**Setting the volume per atom of MgO (rock salt) by varying the share of Mg replaced by Zn**

The share of Mg replaced by Zn at which the volume per atom of MgO (rock salt) reaches 9.734 Å³, within 0.030 Å³, is sought by calculations with PET-OMat-S in UPET 0.3.1. Calculations are available for 0, 25, 50, 75 and 100 % only.

At 0 %, the first run yields 9.640 Å³.

A value that is too low was obtained in the first run, which used the extreme setting. Only one side is therefore left, and 25 % is run next, giving 9.791 Å³. Neither 0 % nor 25 %, adjacent among the available settings, gives a result within the tolerance, although the target of 9.734 Å³ lies between them. The closest result, 9.791 Å³, is obtained for 25 %. The target would be reached at about 16 % on a linear estimate.